Runs with PBE in VASP are used to find the share of Sc replaced by Al at which ScN (rock salt) reaches a lattice parameter a of 4.441 Å. A deviation of up to 0.020 Å is accepted. We can run at 0, 25, 50, 75 and 100 %. No other settings are possible.

We start at 0 %. The result is 4.518 Å. The first run at an extreme setting gave a value that was too high. This leaves settings on one side only. We therefore try 50 %. The result is 4.338 Å.

A straight line through the last two runs reaches the target at about 21 %. The nearest available setting is 25 %. It gives 4.436 Å. The tolerance is met, so the search ends. It took three runs in total.